We want to find the biaxial strain in the (100) plane at which W5Mo2 (Fmmm) has a volume per atom of 15.951 Å³, give or take 0.020 Å³. To find it, we run EAM in LAMMPS. We can only run the calculation at a fixed set of settings, namely 0, +0.75, +1.5 and +2.25 %.

Starting at +1.5 %, the result is 16.108 Å³. The value so far is too high. We know that stretching a crystal usually gives it more volume, so the next setting should lie on the side that corrects this. That points to 0 %, which gives 15.810 Å³.

Using a straight line through the two latest runs, we'd expect the target at about +0.71 %. We run the nearest setting, +0.75 %, and get 15.958 Å³. Since this is within the tolerance of the target value, there is no need for another run.

For reference, here is every run in the order it was made.

```
strain (%)	volume per atom (Å³)
1.5	16.108
0	15.810
0.75	15.958
```